# Adjusting biaxial strain in the (001) plane to reach a chosen band gap in RbHgF3 (cubic perovskite)

For RbHgF3 (cubic perovskite), the band gap depends on the biaxial strain in the (001) plane. Runs with LDA in FLEUR find the biaxial strain in the (001) plane that gives 0.31 eV, within 0.01 eV. The crystal structures were relaxed beforehand with PBE, a different method. The choice of setting is limited to 0, +1, +2 and +3 %.

At 0 %, the first run gives 0.35 eV. Run 1 was at an end of the available range. The value was too high. The search continues on the one remaining side. Setting +2 % gives 0.28 eV. The last two runs define a straight line. It meets the target near +1.1 %. The closest setting is +1 %, which gives 0.31 eV. The result is close enough to the target. No further run is needed.

The table gives every run in sequence.

| strain (%) | band gap (eV) |
|---|---|
| 0 | 0.35 |
| 2 | 0.28 |
| 1 | 0.31 |